Locating a specified formation energy among crystals of space group C2/m that contain arsenic

Which of 13 crystals of space group C2/m that contain arsenic has a formation energy of 0.1181 eV/atom within 0.0200 eV/atom? Candidates are calculated one at a time with rev-vdW-DF2 in VASP 6.6.1.

Known mean atomic mass for all candidates:

```
candidate  mean atomic mass (u)
Sb2AsO2                      70
CoAuAs4                      93
B2AsN                        28
Sb2AsSe2                     95
HgSbAs                      132
Mn2As2CO2                    43
Sb2AsTe2                    115
NiAsS3                       46
CrAsSe3                      73
MnAsSe3                      73
Sb2AsTeSe                   105
MnAsTe3                     103
Sb2AsS2                      77
```

Within crystals of space group C2/m that contain arsenic, earlier results link a higher mean atomic mass to a higher formation energy in most cases. The selection relies on this.

Sb2AsTe2 is calculated first. Its formation energy is -0.0411 eV/atom.

To raise the value, a crystal with a higher mean atomic mass is taken: HgSbAs, at 132 u. Its result is 0.1051 eV/atom.

This crystal meets the target of 0.1181 eV/atom within tolerance. The search ends after two runs.